# Matching a chosen Debye temperature within crystals of space group Pm-3m

The question is which of 13 crystals of space group Pm-3m has a Debye temperature of 263.63 K, to within 30.00 K. The Debye temperature is calculated for one candidate at a time with BEEF-vdW in VASP 6.6.1.

From earlier work, the mean nearest-neighbour distance of each candidate is as follows.

| candidate | mean nearest-neighbour distance (Å) |
|---|---|
| Y3AlO | 2.5644 |
| Pt4Se3S | 2.6401 |
| Ti4C3N | 2.1566 |
| Hf3CuN4 | 2.2481 |
| Ba3InO | 3.0036 |
| Y3ScO | 2.6419 |
| Ca3GeO | 2.5781 |
| MgHf3N4 | 2.2516 |
| TaV3C4 | 2.1319 |
| Ti3CrN4 | 2.1153 |
| Ta3VC4 | 2.2098 |
| Y3GaO | 2.5532 |
| Ca3SiO | 2.5635 |

The choice is steered by earlier results for crystals of space group Pm-3m, in which mean nearest-neighbour distance and Debye temperature mostly move in opposite directions, a larger mean nearest-neighbour distance going with a lower Debye temperature.

First up is Y3GaO, which gives 349.67 K.

Too high. Moving to a larger mean nearest-neighbour distance, we try Y3ScO (2.6419 Å), which gives 264.71 K.

This crystal meets the target of 263.63 K, so no further candidates need checking.